We calculate the formation energy of 15 crystals of space group Pmn2_1 one by one with PBE in Quantum ESPRESSO 7.5 until one lands within 0.1000 eV/atom of −2.5863 eV/atom. We already know the mean nearest-neighbour distance of each candidate from earlier calculations, listed here.

| candidate | mean nearest-neighbour distance (Å) |
|---|---|
| MgZnO2 | 1.97 |
| TiNbO4 | 1.99 |
| Nb4CN3 | 2.20 |
| Sc2ZrPbO6 | 2.13 |
| InAlN2 | 1.96 |
| TiWO5 | 1.81 |
| GaHO2 | 1.39 |
| TiSiO4 | 1.84 |
| NiPdSi2 | 2.36 |
| Ga2PCl | 2.39 |
| MnCoB2 | 1.97 |
| Pt2SiGe | 2.48 |
| YHO2 | 1.48 |
| PdPtSiGe | 2.49 |
| AuPdGe2 | 2.59 |

Within crystals of space group Pmn2_1, a larger mean nearest-neighbour distance mostly means a higher formation energy, as earlier results show. This trend steers the selection.

The search begins with Ga2PCl. Its formation energy comes out at −0.3995 eV/atom. That is too high, so the next candidate has a smaller mean nearest-neighbour distance: YHO2, at 1.48 Å. It gives −2.6123 eV/atom. This crystal satisfies the target of −2.5863 eV/atom within the tolerance, and the search closes after two runs.